**Effective electron mass of BN (zinc blende) as a function of share of N replaced by As**

The task is to locate the share of N replaced by As for which the effective electron mass of BN (zinc blende) equals 0.38 mₑ, with a tolerance of 0.01 mₑ. All runs use r2SCAN in GPAW 26.7.0. Because the runs were restricted to 0, 25, 75 and 100 %, intermediate settings are not considered here.

Starting at 100 %, the calculation returns 0.28 mₑ. Because the opening run at the extreme end of the range already produced a value below the target, the search could move in one direction only. At 25 % the result was 0.32 mₑ.

Further along in the same direction, at 0 %, the calculation gives 0.38 mₑ, as the previous step was too short. In total three runs were needed, as this result falls within the tolerance.